Searching crystals that contain titanium for a wanted density of states near the Fermi level

The task is to find a crystal among 12 crystals that contain titanium whose density of states near the Fermi level is 1.236 states/eV per atom. A deviation of 0.040 states/eV per atom is allowed. We calculate one candidate after another with PBE in VASP 6.6.1. We start from known values. The table shows the mean nearest-neighbour distance of each candidate, taken from earlier calculations.

| candidate | structure | mean nearest-neighbour distance (Å) |
|---|---|---|
| TiMo | Imma | 2.6814 |
| Y2TiMnO6 | P4/mmm | 2.0522 |
| Ti2C | R-3m | 2.1144 |
| TiO | rock salt | 2.1426 |
| TiVSi4 | Amm2 | 2.4834 |
| Ti3VSi3Ge | Pm | 2.4838 |
| TiTaMo2 | Heusler | 2.7719 |
| YTiO3 | cubic perovskite | 2.1040 |
| TiCrPb2O6 | P4/mmm | 2.1100 |
| ZrHf2Ti2N5 | Imm2 | 2.2067 |
| Ti6GaPb | Pm-3 | 2.6232 |
| HfTi3VN5 | Cm | 2.0771 |

For crystals that contain titanium, earlier results link two properties. A larger mean nearest-neighbour distance mostly comes with a higher density of states near the Fermi level. We pick candidates with this in mind.

1. We begin with YTiO3, which gives 0.393 states/eV per atom.
2. Too low. We move to a larger mean nearest-neighbour distance and choose TiMo (2.6814 Å). The result is 1.253 states/eV per atom.

The tolerance is met. We have found the crystal we were looking for.